### SiC (zinc blende): finding the right biaxial strain in the plane normal to [001] for a target shortest interatomic distance

Here's the question. At what biaxial strain in the plane normal to [001] does the shortest interatomic distance of SiC (zinc blende) reach 1.866 Å, within 0.001 Å? We answer it with PBEsol calculations in the unnamed code. Runs are possible at -3, -2.5, -2, -1.5 and 0 %. That's the full list.

Start with 0 %. It comes out at 1.887 Å. So far the value is too high. We know that stretching a crystal usually moves its atoms apart. So the next setting is -1.5 %. It gives 1.874 Å. A linear estimate from the last two runs says about -2.42 %. Closest available is -2.5 %. It gives 1.866 Å. That is within the tolerance. We stop here.